Goal: find which of 10 point defects in crystals that contain cadmium comes to a defect formation energy of 1.32 eV, within 0.10 eV. I ran r2SCAN+D3(BJ) in the unnamed code, one candidate after another. The maximum shift of a host atom of each candidate is already known from earlier calculations, and I list it in the table below.

```
candidate    crystal structure                                               defect  max. shift of a host atom (Å)
Zn4CdTeSe4                 R3m           Se vacancy (site 1 of 4), cell of 29 atoms                          0.899
Zn7CdS8                   P3m1            S vacancy (site 8 of 8), cell of 47 atoms                          0.845
MgZnCd2S4                 P3m1  S vacancy (next to 3 Cd and 1 Zn), cell of 31 atoms                          0.501
ZnCdC2O6                   R-3                          O vacancy, cell of 39 atoms                          0.529
YInCdO4                    R3m                         In vacancy, cell of 27 atoms                          0.507
CdCl2                     R-3m                         Cl vacancy, cell of 47 atoms                          0.168
Zn3CdO4                   P3m1            O vacancy (site 3 of 8), cell of 47 atoms                          0.351
ZnCdSn2As4                 I-4                  Sn-on-As antisite, cell of 40 atoms                          0.241
Zn3CdHg3Te7                R3m    Hg-on-Zn antisite (site 3 of 3), cell of 42 atoms                          0.152
CdSn5O6                   Pmm2            O vacancy (site 4 of 4), cell of 23 atoms                          0.541
```

The choice follows a trend seen earlier among point defects in crystals that contain cadmium, where a larger maximum shift of a host atom mostly goes with a higher defect formation energy.

1. I started with the S vacancy in Zn7CdS8, which gives 3.80 eV.
2. That is too high, so next is a crystal with a smaller maximum shift of a host atom: the O vacancy in CdSn5O6, with 0.541 Å. It gives 3.58 eV.
3. To bring the value down I chose the Sn-on-As antisite in ZnCdSn2As4, with a smaller maximum shift of a host atom (0.241 Å). It gives 1.32 eV.

This crystal is the match, and the search is finished after three runs.